ThSi (P6_3/mmc): the strain along [0001] under uniaxial stress that gives a uniaxial stress of -2.727 GPa within 0.500 GPa is sought. Each run uses r2SCAN in the unnamed code. The grid of settings is fixed at -3, -1.5, +1.5 and +3 %, so every run has to use one of these.

First run at +1.5 % gives 2.570 GPa. As more stretching needs more tensile stress, a value that is too high calls for a step toward -1.5 %. That run gives -2.808 GPa. This result is close enough to -2.727 GPa, and the search ends.